At what share of Se replaced by Te would the volume per atom of HfSeS (P3m1) reach 24.8 Å³, within 0.1 Å³? Calculations with PBE+D3(BJ) in VASP were used to find out. Only a fixed set of settings was available for the simulations: 0, 33.3, 66.7 and 100 %.

The first run, at 33.3 %, gave 23.9 Å³. That was too low, and a single run could not show which way to go, so a second run followed at 0 %. It gave 22.9 Å³. Drawing a straight line through the two latest results suggested about 63 %. The nearest setting, 66.7 %, gave 24.6 Å³. The result moved toward the target without reaching it, so the search continued to 100 %, which gave 25.1 Å³. In the end the target of 24.8 Å³ was bracketed but not met. The results for the neighbouring settings 66.7 % and 100 % both fell outside the tolerance, with 66.7 % nearer at 24.6 Å³. Joining them with a straight line gave an estimate of about 80 % for the point where the target would be reached.